A search by Young's modulus among crystals that contain arsenic

Which of these 11 crystals that contain arsenic has a Young's modulus of 71.8 GPa, within 3.0 GPa? Each candidate is calculated in turn, with MACE-MPA-0 in MACE. From earlier calculations, the formation energy is known for every candidate. It is listed below.

| candidate | structure | formation energy (eV/atom) |
|---|---|---|
| Ca3Li3SbAsP | P-6 | -0.98 |
| ScBAs2 | Cm | -0.42 |
| Al2Ga6As7P | Cm | -0.40 |
| Ba4BiSb2AsO12 | I4/mmm | -2.11 |
| BaSrCd2As4O14 | P1 | -1.83 |
| CdGeAs2 | I-42d | -0.10 |
| Ga3SbAs2 | P3m1 | -0.26 |
| Al3Ga4As6P | I-4m2 | -0.43 |
| AlGa2In3As4P2 | C222 | -0.31 |
| ScAsO4 | I4_1/amd | -2.40 |
| Al5Sb2As2P | Cm | -0.35 |

For crystals that contain arsenic, a higher formation energy mostly goes with a lower Young's modulus. We use this to pick the next candidate.

For Al5Sb2As2P, the first candidate, the calculation gives 81.7 GPa. Too high. Next comes a crystal with a higher formation energy, CdGeAs2 (-0.10 eV/atom). Result: 51.4 GPa. By a linear estimate the target lies at a formation energy near -0.27 eV/atom. Among those left, Ga3SbAs2 is closest (-0.26 eV/atom). Its result: 67.6 GPa. From the last two results, a straight line gives a formation energy of about -0.30 eV/atom. The candidate AlGa2In3As4P2, at -0.31 eV/atom, is nearest. It gives 72.3 GPa. That is close enough to 71.8 GPa. This crystal is the answer.